This search determines the share of Si replaced by Pb that brings the mean nearest-neighbour distance of SiGeSn2 (P-4m2) to 2.6786 Å (tolerance 0.0070 Å). Each run is a PBE calculation in the unnamed code. Runs are available only at 0, 33.3, 66.7 and 100 %.

At 0 %, the starting point, the result is 2.6505 Å. With the first run at an end of the range and its result too low, the remaining candidates lie on one side. 66.7 % is run next and gives 2.7163 Å.

From the last two runs, a straight line places the target at roughly 28 %, so the nearest available setting, 33.3 %, is run next and gives 2.6741 Å. This is within the tolerance, and the search ends.

The runs described above are summarized below in chronological order.

```
share replaced (%)  mean nearest-neighbour distance (Å)
0                                                2.6505
66.7                                             2.7163
33.3                                             2.6741
```